The minimum optical phonon frequency of NaCuSe (P4/nmm) was calculated with SIESTA at the LDA level for several values of the strain along [110] under uniaxial stress, until a value of 59.9 cm⁻¹ was reached within 0.4 cm⁻¹. No runs are possible at settings other than -1, 0, +1 and +2 %.

A value of 59.0 cm⁻¹ resulted from the initial run at 0 %. The first result is below the target, so a second point at +1 % was calculated to find the direction of change. A value of 57.9 cm⁻¹ was obtained. From a straight line through the two most recent points, the target is expected at about -0.8 %. The run at -1 %, the nearest available setting, yielded 60.0 cm⁻¹. The deviation from the target of 59.9 cm⁻¹ is smaller than the tolerance, and the search was stopped at this point.

The runs described above are summarized below in chronological order.

| strain (%) | min. optical phonon at Γ (cm⁻¹) |
|---|---|
| 0 | 59.0 |
| 1 | 57.9 |
| -1 | 60.0 |